This search goes through 14 crystals that contain tungsten looking for a density of 10.0 g/cm³, within 0.4 g/cm³. We run r2SCAN in VASP 6.6.1 on one candidate at a time.

Each candidate's mean atomic mass is known in advance, and the list is below.

\begin{tabular}{lr}
\hline
candidate & mean atomic mass (u) \\
\hline
WS2 (Pn-3m) & 82.7 \\
W3Se (Cu3Au type) & 157.6 \\
WGe2H4 (I4/mmm) & 47.6 \\
Ta2W (P6/mmm) & 181.9 \\
AuW (zinc blende) & 190.4 \\
InW2 (P6/mmm) & 160.8 \\
WSe2 (P6\_3/mmc) & 113.9 \\
WSe2 (rutile) & 113.9 \\
WC (rock salt) & 97.9 \\
WS2 (P4\_2/nmc) & 82.7 \\
WSi2 (I4/mmm) & 80.0 \\
WS (rock salt) & 108.0 \\
Y3W (Cu3Au type) & 112.6 \\
WS2 (cubic Laves) & 82.7 \\
\hline
\end{tabular}

For crystals that contain tungsten, past results suggest that a higher density usually comes with a higher mean atomic mass. We pick candidates with that in mind.

The first candidate is Ta2W, and it gives 17.2 g/cm³. The result is above the target, so the next pick has a lower mean atomic mass. That is WS, with 108.0 u, and it gives 11.1 g/cm³. Going by a linear estimate from the last two results, the target lies at a mean atomic mass of about 94.7 u. The best match left is WC at 97.9 u, giving 15.6 g/cm³. Contrary to the rule of thumb, WC took us further from the target. Clearly the mean atomic mass doesn't decide everything, and the search goes on. To bring the value down to the target, we chose a crystal with a lower mean atomic mass, namely WGe2H4 at 47.6 u. The result is 7.4 g/cm³. The straight line through the last two results reaches the target at a mean atomic mass of about 63.5 u, so WSi2, with 80.0 u, is next. It comes out at 9.9 g/cm³. So this is the crystal we were looking for, and the search ends after five runs.